The 11 crystals of four elements are searched for a formation energy of -2.7494 eV/atom, within 0.1000 eV/atom, by calculating one candidate at a time with PBEsol in GPAW.

The table gives the mean atomic mass, already known, for every candidate.

```
candidate             mean atomic mass (u)
ZnSnAsP (I2_12_12_1)                  72.5
Hf2NbGeO8 (Pmm2)                      54.2
ScAlInN3 (C2/m)                       38.1
CdPb2Te2S (P-3m1)                    135.7
MgZnAl4O8 (F-43m)                     23.3
GaCoCuSb (Pmc2_1)                     78.5
Al2InAs2P (I-4m2)                     58.3
TiNbNO3 (P2_1)                        33.8
Mg2ZnCuO4 (Pmmm)                      30.2
Ni3PdSi2Ge2 (Pm)                      60.5
LuScAl2Se6 (P2_1/c)                   74.8
```

Earlier results for crystals of four elements show that a higher mean atomic mass mostly goes with a higher formation energy. This guides the choice among the candidates. CdPb2Te2S comes first and gives -0.3835 eV/atom. The result is too high, so Ni3PdSi2Ge2 follows, with a lower mean atomic mass of 60.5 u. It yields -0.4809 eV/atom. To bring the value down, Mg2ZnCuO4 with a lower mean atomic mass (30.2 u) is calculated next: -1.8284 eV/atom. Too high. Next is MgZnAl4O8, whose mean atomic mass is lower at 23.3 u, giving -2.8474 eV/atom. The result is within the tolerance, and this crystal is the one sought.